Using PBEsol in VASP, we searched for the biaxial strain in its plane at which PtSnS4 (single layer) has an ionisation energy of 6.047 eV, within 0.010 eV. Only 0, +1.2, +2.4 and +3.6 % are available as settings for the runs.

At +1.2 %, the result is 6.117 eV. The value exceeds the target. A second run at 0 % gives 6.040 eV. The search stops here, since the result matches 6.047 eV within the tolerance. By interpolation, the value would be exactly 6.047 eV at about +0.11 %.